A crystal with a specified electron affinity from among sheets that contain tin

The aim was to identify, among 8 sheets that contain tin, a crystal whose electron affinity is 4.69 eV to within 0.10 eV, with each candidate calculated in turn by r2SCAN in VASP 6.6.1. The crystal structures used in these calculations had previously been relaxed at the PBEsol level. From earlier calculations, the band gap is available for all candidates. These values are listed below.

| candidate | band gap (eV) |
|---|---|
| SnPbSe2 | 1.17 |
| HfSn3Se3S5 | 0.74 |
| Sn2SeS | 1.29 |
| GeSn3TeSe4S3 | 0.57 |
| HfSn3Se6S2 | 0.59 |
| CdSnSb2S6 | 1.07 |
| Sn2TeSe | 0.67 |
| GeSnSb4Te8 | 0.58 |

Since earlier results for sheets that contain tin show that a larger band gap mostly goes with a smaller electron affinity, the candidates are chosen with this in mind.

Calculated first, Sn2SeS has an electron affinity of 3.14 eV. Since the result falls short of the target, we moved to a smaller band gap and calculated HfSn3Se3S5 (0.74 eV), obtaining 5.75 eV. With the result above the target, we turned to CdSnSb2S6, whose band gap of 1.07 eV is larger, and found 4.71 eV. After three runs, CdSnSb2S6 yields 4.71 eV, which satisfies the target.